The question for this part of the work was at what strain along [100] under uniaxial stress the density of Al2GaB2As5 (Imm2) comes to 4.59 g/cm³, within 0.01 g/cm³. We answered it with r2SCAN calculations in the unnamed code. The set of settings we were able to run comprises -3, -2, -1 and 0 % and nothing else.

We began at 0 % and obtained 4.56 g/cm³. The value obtained so far was too low, and since stretching a crystal usually lowers its density, the search moved to -1 %, which gave 4.59 g/cm³. Since this is within the tolerance, the search was complete.